The goal is a minimum direct gap of 3.646 eV for SnSiO4 (P-42_1m), give or take 0.008 eV. The question is what biaxial strain in the (001) plane gets there. We use HSE06@PBE calculations in GPAW 26.7.0 to find out. The crystal structures were relaxed beforehand with a different method, PBE. Runs were possible at a fixed set of settings only. These were -0.75, 0, +0.75 and +1.5 %.

The first run is at 0 %. It gives 3.584 eV.
This falls short of the target. A single run cannot show the trend, so we test +1.5 %. It gives 3.480 eV.
A linear estimate puts the target at roughly -0.89 %. We try -0.75 %, the nearest setting, and get 3.649 eV.
The value is within the tolerance. No further runs are needed.